# Finding the pressure at which Fe3Pt (Cu3Au type) reaches a target maximum zone-centre phonon frequency without LO shift

We look for the pressure at which Fe3Pt (Cu3Au type) has a maximum zone-centre phonon frequency without LO shift of 263.47 cm⁻¹. A difference of 2.00 cm⁻¹ is allowed. The runs use MEAM in LAMMPS. The available settings are 0, 3, 6, 9 and 12 GPa. Runs at any other setting are not possible.

At 0 GPa, the first run gives 229.62 cm⁻¹. The first run used the setting at one end of the range, and its result was too low. Only settings on one side remain. The next run uses 6 GPa and gives 247.36 cm⁻¹. Fit a straight line to the last two points. It predicts the target at about 11.4 GPa. So we try 12 GPa, which gives 263.14 cm⁻¹. This is close enough to 263.47 cm⁻¹. The search ends after three runs.

All runs described above are listed here in order.

| pressure (GPa) | max. phonon at Γ, no LO shift (cm⁻¹) |
|---|---|
| 0 | 229.62 |
| 6 | 247.36 |
| 12 | 263.14 |